Here is the question. Which of these 16 crystals of three elements has a volume per atom of 25.770 Å³, within 0.500 Å³? We calculate the volume per atom one candidate at a time, with r2SCAN in the unnamed plane-wave code. The mean atomic mass is available for all candidates. Here are the values:

```
candidate,structure,mean atomic mass (u)
TiMoGe,I4/mmm,72.1
Zr2RuC,P6_3/mmc,73.9
MoTe3O12,Pmm2,41.9
CaSnO3,cubic perovskite,41.4
BaFeO3,cubic perovskite,48.2
YScO3,cubic perovskite,36.4
Al2GaSb3,Imm2,81.5
Nb2CrSi6,C222,45.1
La4Y2O9,R3,58.5
TaNbSi2,P-6m2,82.5
Ni2SiGe,Pmm2,54.5
Ga2SbAs,Pmm2,84.0
TiNbN2,P-6m2,42.2
K2CO3,P2_1/c,23.0
RePbF6,R-3m,63.4
HfTaN,P4/nmm,124.5
```

Earlier results give us a hint for crystals of three elements. Those with a higher mean atomic mass mostly have a larger volume per atom as well. We let this guide the choice.

1. First up is CaSnO3, which gives 12.958 Å³.
2. Too low. We move to Ga2SbAs, whose mean atomic mass is higher at 84.0 u. That gives 25.708 Å³.

This is close enough to 25.770 Å³. So this crystal is the one we wanted.